It is to be determined at which pressure a volume per atom of 21.85 Å³ ± 0.04 Å³ is obtained for PtTeSe (P3m1). r2SCAN+rVV10 calculations are run in VASP for this. Runs can be performed at the following settings only: 0, 0.5, 1, 1.5 and 2 GPa.

The first run is made at 0 GPa, and 22.72 Å³ is obtained. It is known that pressure lowers the volume per atom. With the current value too high, the search was therefore moved to 0.5 GPa, which gave 22.46 Å³. The linear estimate from the last two runs is about 1.67 GPa. At 1.5 GPa, the closest setting available, 22.04 Å³ is obtained. From a straight line through the last two results, the target is expected near 1.95 GPa. The run is made at 2 GPa and gives 21.87 Å³. With this, the target of 21.85 Å³ is met within the tolerance, and the search is ended.